Calculations with PBEsol in GPAW 26.7.0 are used to find the biaxial strain in the (10-10) plane at which SiGe2Sn (R3m) has a mean nearest-neighbour distance of 2.452 Å, to within 0.002 Å. No settings other than -1, 0, +1 and +2 % were considered in the runs.

A first run at 0 % gives 2.464 Å. The result is too high, and stretching a crystal usually moves its atoms apart. The next setting is therefore -1 %, for which 2.451 Å is obtained. The target is thus met within the tolerance after two runs. Interpolation between the runs places exactly 2.452 Å at about -0.92 %.